### Formation energy across crystals of space group P-6m2 that contain boron: locating a target value

Among 8 crystals of space group P-6m2 that contain boron, we seek one whose formation energy is -0.329 eV/atom within 0.010 eV/atom, calculating candidates one by one with SevenNet-l3i5 in SevenNet 0.13.0.

The following table collects the mean nearest-neighbour distance of each candidate from earlier calculations.

| candidate | mean nearest-neighbour distance (Å) |
|---|---|
| LuYIr6B3C | 2.356 |
| NbReB4 | 1.950 |
| NaLiB2C2 | 1.906 |
| TaReB4 | 1.946 |
| LuYIr6BC3 | 2.348 |
| LiZnB2 | 1.906 |
| LuYIr6B2C2 | 2.352 |
| ZrReB4 | 2.002 |

For crystals of space group P-6m2 that contain boron, earlier results link a larger mean nearest-neighbour distance with a lower formation energy in most cases, which indicates where to look next.

For NaLiB2C2, the first candidate, the result is -0.238 eV/atom. A value that is too high calls for a larger mean nearest-neighbour distance, so ZrReB4, whose mean nearest-neighbour distance is 2.002 Å, is calculated next, giving -0.344 eV/atom. The last two results, taken along a straight line, suggest a mean nearest-neighbour distance of roughly 1.988 Å. Among the candidates left, NbReB4 with 1.950 Å is the closest match and gives -0.333 eV/atom. NbReB4 meets the target with -0.333 eV/atom, after three runs.